Finding a target volume per atom within crystals of two elements

I look among 14 crystals of two elements for one with a volume per atom of 22.49 Å³ within 0.70 Å³, calculating each candidate in turn with PBE in the unnamed code. I already have the mean atomic mass for every candidate, as listed here.

| candidate | structure | mean atomic mass (u) |
|---|---|---|
| In3As2 | R-3c | 99 |
| RuSi6 | P-62m | 39 |
| Ti4C | Pm-3m | 41 |
| Si3Ge | Pmm2 | 39 |
| Ga2O3 | Cc | 37 |
| Nb2H | Pn-3m | 62 |
| NaH4 | Cmmm | 5 |
| TaGe2 | fluorite | 109 |
| SiC2 | P6_3/mmc | 17 |
| GaSe4 | P-3m1 | 77 |
| AlCu5 | P-6m2 | 57 |
| AgSb3 | Cu3Au type | 118 |
| SnSe3 | I4/mmm | 89 |
| Ge5S | P4/mmm | 66 |

My choice was guided by earlier results for crystals of two elements. In these, a higher mean atomic mass mostly comes with a larger volume per atom.

GaSe4 comes first, and its volume per atom is 27.51 Å³.

That is too high, so I take a crystal with a lower mean atomic mass next: Nb2H, with 62 u. It gives 13.66 Å³.

Drawing a straight line through the last two results, I expect the target at a mean atomic mass of about 72 u. Ge5S, with 66 u, is nearest and gives 25.94 Å³.

The search ends here with no match. Judging by what I have computed and by the rule I followed, the mean atomic mass should lie between 62 u and 66 u. Among the candidates I have not yet tried, none lies there. Of all the crystals I did compute, Ge5S came closest, with 25.94 Å³.